### A wanted Debye temperature among crystals that contain selenium: work so far

The task is to find, among 16 crystals that contain selenium, a crystal whose Debye temperature is 153.9 K to within 5.0 K. Each candidate is calculated separately using CP2K with rev-vdW-DF2.

The mean atomic mass of each candidate is already known and is listed below.

```
candidate              mean atomic mass (u)
Hg2TeSe (R3m)                        151.94
Sn2Pb2TeSe2S (P4/mmm)                121.18
Pb2TeSe (P4/mmm)                     155.24
K3BaSe2I (P4/mmm)                     77.07
InSe (rock salt)                      96.90
Ge2TeSe (P4/mmm)                      87.96
Cd5Te4Se (I4/mmm)                    115.14
Cd2TeSe (P4/mmm)                     107.85
K3BaSe2Br (P4/mmm)                    70.35
Zn2SeS (P-4m2)                        60.45
Ga2Te2Se (R-3m)                       94.72
Sn5Te4Se (I4/mmm)                    118.29
Sn2TeSe (P4/mmm)                     111.00
GeSe (R3m)                            75.80
ZnSe (zinc blende)                    72.18
Hg5Te4Se (I4/mmm)                    159.23
```

Among crystals that contain selenium, earlier results show that a higher mean atomic mass mostly goes with a lower Debye temperature. I let this guide which candidate to try.

The first calculation, for Sn5Te4Se, gives 220.3 K. Above target, so the next candidate is Hg5Te4Se, with a higher mean atomic mass of 159.23 u. It gives 156.4 K. This is the crystal I was looking for, so the search ends after two runs.